## Choice of strain along [110] under uniaxial stress for a required uniaxial stress in MgSiP2 (I-42d)

This memo tracks a search on MgSiP2 (I-42d). The strain along [110] under uniaxial stress is varied until the uniaxial stress is 0.8 GPa within 0.2 GPa. All runs use r2SCAN in the unnamed plane-wave code. The run grid is fixed at -2, -1, +1 and +2 %. Points between these settings cannot be run.

The first run is at −1 %. It gives −0.9 GPa. Current result: too low. From physics, more stretching needs more tensile stress. So the search moves to +2 %. Result: 1.6 GPa. By a straight line through the last two results, the target lies at about +1.0 %. Closest setting: +1 %. It gives 0.8 GPa. The target was 0.8 GPa. This result is within the tolerance, so the search stops.